# Adjusting biaxial strain in the (001) plane to reach a chosen volume per atom in TiN (rock salt)

Which biaxial strain in the (001) plane brings the volume per atom of TiN (rock salt) to 9.938 Å³, within 0.020 Å³? Calculations with MEAM, done in LAMMPS, settle this. The available settings are 0, +0.75, +1.5 and +2.25 %. No other setting can be run.

At 0 %, the first run gives 9.609 Å³. Result so far: too low. From physics, stretching a crystal usually gives it more volume. The search therefore continues with +0.75 %, which gives 9.721 Å³.

A linear estimate from the last two runs gives about +2.20 %. The run is made at +2.25 %, the nearest setting. Result: 9.948 Å³. This lies within the tolerance. The search is complete after three runs.